Mean nearest-neighbour distance screening of crystals of four elements

The task is to find which of 10 crystals of four elements has a mean nearest-neighbour distance of 2.75 Å, within 0.03 Å. We calculate the mean nearest-neighbour distance one candidate at a time with PBE in VASP 6.6.1.

Each candidate's mean atomic mass is already known and appears below.

```
candidate   structure  mean atomic mass (u)
ScZnTlO4          R3m                    54
ZrSi5Ge2C4       Pmm2                    35
InAuPd3Sn        P3m1                   125
Ga7SbAs3N3        R3m                    63
NdFeCuSi3       P-6m2                    58
GaInAg2Te4       Aem2                   114
HfV2WSi4           Pm                    72
Sr2TiNbO6      P4/mmm                    41
HfNiRuSi2       I-4m2                    79
Nb2MnCoSb2        R3m                    91
```

For crystals of four elements, earlier results link a higher mean atomic mass to a larger mean nearest-neighbour distance in most cases, and the search follows this trend. The search begins with Nb2MnCoSb2. Its mean nearest-neighbour distance comes out at 2.55 Å. Below target. Next comes GaInAg2Te4, with a higher mean atomic mass (114 u), and the result is 2.73 Å. That result matches the target within the tolerance, and this crystal is the one the search looks for.